## Matching a wanted mean nearest-neighbour distance in Al2Co4Si3Ge (Cm) by changing the pressure

At what pressure does Al2Co4Si3Ge (Cm) reach a mean nearest-neighbour distance of 2.2744 Å, to within 0.0020 Å? I run PBEsol calculations in VASP to answer that. The available runs cover 0, 5, 10 and 15 GPa, with nothing in between.

Starting at 0 GPa, I get a value of 2.2936 Å. The value so far is too high. Since pressure usually brings the atoms closer together, I move to 5 GPa, which gives 2.2756 Å. That is within the tolerance, and the search stops here.